# Finding the biaxial strain in the (001) plane that gives La2AlGaO6 (C2/m) a target mean nearest-neighbour distance

Which biaxial strain in the (001) plane brings the mean nearest-neighbour distance of La2AlGaO6 (C2/m) to 1.9865 Å, within 0.0007 Å? The answer is sought with LDA in VASP. Calculations are available only at the following settings: -1, -0.5, 0, +0.5 and +1 %.

The first run, at 0 %, gives 1.9932 Å.

The value so far is too high. Since stretching a crystal usually moves its atoms apart, the next run moves to -1 %, which gives 1.9860 Å.

That falls within the tolerance, which ends the search. It took two runs in total.

Between the runs, an interpolation places 1.9865 Å at about -0.931 %.